Which of these 14 crystals of space group Pmn2_1 that contain germanium has a volume per atom of 14.3 Å³, within 0.5 Å³? The volume per atom is calculated with r2SCAN in the unnamed code, one candidate at a time.

Below is the mean atomic mass of each candidate, known beforehand.

| candidate | mean atomic mass (u) |
|---|---|
| Ge7C | 65.1 |
| PdPtSiGe | 100.6 |
| TiPtSiGe | 85.9 |
| Ni4SiGe | 55.9 |
| CoCuGe2 | 66.9 |
| HfGeO4 | 52.5 |
| HfPtGe2 | 129.7 |
| SiGeO4 | 27.5 |
| FeAg2GeSe4 | 82.5 |
| V2CoRuGe2 | 67.9 |
| ZrGeO4 | 38.0 |
| TiGeO4 | 30.7 |
| CoNiGe2 | 65.7 |
| SiGe7 | 67.1 |

In earlier results for crystals of space group Pmn2_1 that contain germanium, the ones with a higher mean atomic mass mostly had a larger volume per atom as well. This serves as a guide for the search.

The search starts with HfGeO4, which gives 10.9 Å³. That is too low, so the next candidate has a higher mean atomic mass: V2CoRuGe2, with 67.9 u. It gives 13.5 Å³. That is below the target. Next comes FeAg2GeSe4, with a higher mean atomic mass of 82.5 u, and it gives 24.8 Å³. After three runs, the search ends without a match. The results so far and the rule that guided the search point to a mean atomic mass between 67.9 u and 82.5 u, but none of the untried candidates falls in that range. The closest result was that of V2CoRuGe2, at 13.5 Å³.